**Adjustment of the biaxial strain in the (010) plane for a chosen band gap of RbHO (P2_1/m)**

At what biaxial strain in the (010) plane does the band gap of RbHO (P2_1/m) come to 5.765 eV, within 0.006 eV? Calculations with G0W0@PBE in VASP provide the answer. Before these calculations, I relaxed the crystal structures with PBEsol. Only a fixed set of settings could be run, namely -0.75, 0, +0.75 and +1.5 %.

At +1.5 %, the first calculation yielded 5.721 eV. Since the first result, taken at the outermost setting, was too low, only one direction was left to explore. The next run used 0 % and returned 5.811 eV. From a straight line through the previous two runs, I estimated about +0.77 %. The nearest setting available was +0.75 %, where the value came out as 5.761 eV. Since this value lies within the tolerance, no further runs were needed, and the search took three runs in total.